The biaxial strain in its plane is sought at which the band gap of GeSb2Te3Se (single layer) comes to 0.66 eV, to within 0.02 eV. Runs use LDA with FLEUR MaX-R8.1. All crystal structures are those relaxed with PBEsol before the present runs. Calculations are available only at 0, +1, +2 and +4 %.

First run: +2 %, giving 0.45 eV.
Below target, direction unknown: a run at +4 % gives 0.24 eV.
Drawing a straight line through the last two runs puts the target near 0.0 %. The closest available setting is 0 %, which gives 0.65 eV.
This is within the tolerance of the target, and the search ends after three runs.